One candidate at a time, the band gap is calculated with DD-r2SCANH in VASP until one of 10 crystals that contain oxygen gives 2.445 eV within 0.200 eV. Before these calculations, each structure was relaxed with PBEsol.

Candidates with their known mean atomic mass:

```
candidate	structure	mean atomic mass (u)
Al2O3	R-3c	20.39
ZrHfMo4O16	C2/m	41.34
LiTaO2	P6_3/mmc	54.97
SrTiO3	Amm2	36.70
LaLuAl2O6	P-3m1	46.38
KTaO2	P6_3/mmc	63.01
NaTaO3	cubic perovskite	50.39
Al2O3	I4/mmm	20.39
MgZnGeO4	Imma	32.33
NaTaO2	P6_3/mmc	58.98
```

Earlier results for crystals that contain oxygen show that a higher mean atomic mass mostly goes with a smaller band gap. This guides the choice of the next candidate. Run 1: SrTiO3. Result 3.704 eV. Since the value is above the target, ZrHfMo4O16 follows, with its higher mean atomic mass of 41.34 u. It gives 5.176 eV. Against the rule of thumb, ZrHfMo4O16 lands further from the target. The mean atomic mass alone does not decide the result. A higher mean atomic mass should lower the result. Candidate LiTaO2 (54.97 u) gives 2.854 eV. Linear estimate from the last two results: mean atomic mass about 57.37 u. Closest remaining candidate NaTaO2 (58.98 u) gives 2.557 eV. This crystal meets the target within tolerance, found after four runs. End of search.